### Search over biaxial strain in the (001) plane for a specified effective electron mass of ZrSi2O6 (C222)

At what biaxial strain in the (001) plane does ZrSi2O6 (C222) have an effective electron mass of 0.76 mₑ, within 0.01 mₑ? This is determined by calculation, using PBE in VASP. Only the settings 0, +1.5, +3 and +4.5 % are available for calculation.

A first calculation at 0 % yields 0.64 mₑ. The initial run was made at a limit of the range, and its value is below the target. With only one side left to explore, the next run is +1.5 %. The result is 0.66 mₑ. That was in the right direction but short of the target. Going further, to +3 %, gives 0.70 mₑ. On a linear estimate the target lies at roughly +5.3 %, so the next run was at +4.5 %. It gives 0.76 mₑ. That lies within tolerance, and no further runs are needed.